## Strain along [0001] under uniaxial stress required for a given effective hole mass of CrSi2 (P6_422)

The target is an effective hole mass of 1.17 mₑ for CrSi2 (P6_422), to within 0.01 mₑ. The setting varied is strain along [0001] under uniaxial stress, and each run uses r2SCAN in the unnamed code. Calculations are available only at the following settings: -1.2, 0, +1.2 and +2.4 %.

Starting at 0 % yields 1.15 mₑ. The result falls short of the target. To find the direction, a second run follows at −1.2 % and yields 1.13 mₑ. The last two runs, joined by a straight line, point to roughly +1.2 %. +1.2 % is the closest setting available and yields 1.17 mₑ. With that, the result lies within the tolerance, and the search stops after three runs.